Here, PBE calculations in Quantum ESPRESSO 7.5 locate the biaxial strain in the (001) plane that gives Fe2Co3Pt3 (P-4m2) a density of 14.025 g/cm³ to within 0.020 g/cm³. Runs are possible at -1.6, -0.8, 0, +0.8 and +1.6 % only.

Starting at 0 %, the calculation gives 13.826 g/cm³. The value so far is too low. Since stretching a crystal usually lowers its density, the search moves to -1.6 %, which gives 14.027 g/cm³. This meets the target of 14.025 g/cm³ within the tolerance, so no further run follows. Interpolation between the runs places exactly 14.025 g/cm³ at about -1.584 %.